## Searching crystals that contain iridium for a target net spin moment per atom

One at a time, 14 crystals that contain iridium are calculated with r2SCAN in GPAW 26.7.0 until one gives a net spin moment per atom of 0.233 μB within 0.050 μB. As a starting point, the table below gives the density of states near the Fermi level of each candidate from earlier calculations.

| candidate | structure | DOS within 0.2 eV of the Fermi level (states/eV per atom) |
|---|---|---|
| HfFeIr6 | Fm-3m | 0.905 |
| K2IrF6 | P-3m1 | 0.804 |
| Ga4CoIr3 | Im-3m | 0.272 |
| TiIrO3 | R3c | 0.512 |
| V2IrRuO6 | R3 | 0.503 |
| Co6NiIr | P-6m2 | 0.769 |
| CoCuAgIr | P3m1 | 0.569 |
| MnGa4Ir3 | Im-3m | 0.566 |
| Ni4Ir5 | I4/mmm | 0.979 |
| Al4CoPtIr2 | Cmmm | 0.214 |
| NbCo2Ir | Heusler | 1.068 |
| Co7Ir3 | P3m1 | 0.824 |
| Co5IrWMo | Amm2 | 0.523 |
| CoCuRhIr | P3m1 | 0.621 |

Earlier results for crystals that contain iridium indicate that those with a higher density of states near the Fermi level mostly have a larger net spin moment per atom, which is used to guide the search. The first candidate, CoCuRhIr, gives a net spin moment per atom of 0.825 μB. A lower density of states near the Fermi level is needed, and Ga4CoIr3 (0.272 states/eV per atom) is calculated next, returning 0.079 μB. Next is TiIrO3, whose density of states near the Fermi level of 0.512 states/eV per atom is higher. Its result is 0.200 μB. The result matches the target of 0.233 μB, so this crystal is the one sought.